Using TPSS in VASP, the biaxial strain in the (001) plane is varied until the band gap of SiO2 (rutile) lies within 0.02 eV of 5.27 eV. All calculations start from structures previously relaxed with PBEsol. Runs are possible at 0, +0.75, +1.5 and +2.25 % only, so the answer has to be one of these settings.

A first run is made at +0.75 % and gives 5.51 eV. Since the value is above the target and a single run gives no direction, a second run follows at +2.25 %, giving 5.28 eV. With this value inside the tolerance, the search stops after two runs.